The task is to find, among 11 single layers, one whose electron affinity is 2.413 eV, within 0.100 eV. Candidates are calculated one after another with LDA in Quantum ESPRESSO 7.5. Before these calculations, the structures were relaxed with PBE. From earlier calculations, the band gap of each candidate is already known:

| candidate | band gap (eV) |
|---|---|
| CdI2 | 2.302 |
| GaSe | 1.627 |
| GeSe | 1.130 |
| CaSnO2 | 1.875 |
| CdSnO2 | 1.390 |
| SnPbO2 | 2.365 |
| WMoTe4 | 1.061 |
| Hf2Se3S | 0.567 |
| SnI2 | 1.916 |
| FeCl3 | 0.267 |
| InTe | 1.255 |

Among single layers, a larger band gap has mostly gone with a smaller electron affinity in earlier results, and this guides which candidate we try. For SnI2, the first crystal calculated, the electron affinity is 4.341 eV. The value is above the target. A larger band gap is therefore sought, and SnPbO2 (2.365 eV) is calculated next, giving 2.482 eV. The result is close enough to 2.413 eV, so we have found the crystal we were after.